For TaNbIr4Mo2Si4 (Pm), which biaxial strain in the (001) plane gives a maximum atomic spin moment of 0.019 μB? A result within 0.020 μB counts. We find out with PBEsol in VASP. Keep the available settings in mind. They are -2.4, -1.6, -0.8 and 0 %, and nothing in between.

The first try is at 0 %, and it gives 0.344 μB. The first run sat at one end of the settings, and the value was too high. There is nowhere to go but the other way. So the next run uses −0.8 %, which gives 0.293 μB. We moved in the right direction but fell short. So we go on to −1.6 %. It gives 0.205 μB. Good direction, but we need more. At −2.4 % the result is 0.005 μB. That is within the tolerance, so the search stops here. If we interpolate between the runs, the value hits exactly 0.019 μB at about −2.344 %.